Which of 8 crystals that contain lithium has a band gap of 5.0 eV, within 0.2 eV? We calculate the band gap one candidate at a time with LAK in VASP 6.6.1. The crystal structures were relaxed beforehand with LDA. The table below gives the known mean atomic mass of each candidate.

```
candidate   structure  mean atomic mass (u)
Na5LiS6          Amm2                    26
Li7TaS6            R3                    30
Li2Si2O5         Ccc2                    17
Li2Zn2AsP       P-4m2                    42
Li2SiGeO5          Cc                    22
LiPt7           Fm-3m                   172
LiLaSb2O7       I-4m2                    46
Li4Zn4AsP3      P-43m                    38
```

For crystals that contain lithium, earlier results suggest a simple guide: a higher mean atomic mass usually comes with a smaller band gap.

The search begins with LiPt7, which gives 0.0 eV.

The value falls short, so we look for a lower mean atomic mass. LiLaSb2O7 has 46 u and gives 1.1 eV.

With the result below the target, the next choice is Li2Si2O5, which has a lower mean atomic mass of 17 u. Its result is 5.9 eV.

The last two results, joined by a straight line, call for a mean atomic mass of about 22 u. We take Li2SiGeO5, the nearest remaining match at 22 u, and get 5.0 eV.

That matches the target of 5.0 eV, so this is the crystal we were looking for, found after four runs.